The aim is to find the share of Si replaced by Au at which SiTe2 (CdI2 type) has a lattice parameter a of 3.8407 Å, within 0.0030 Å. Each run is an rVV10 calculation in the unnamed code. No settings other than 0, 5.56, 11.11 and 25 % can be run.

A first calculation at 5.56 % yields 3.8485 Å.

The value is too high, and a single point gives no direction. A second run at 25 % gives 4.0113 Å.

The last step went in the wrong direction, so the next run is at 0 %, on the other side. It gives 3.8403 Å.

This matches the target within tolerance. Three runs in total.

An interpolation between the runs gives about 0.27 % for exactly 3.8407 Å.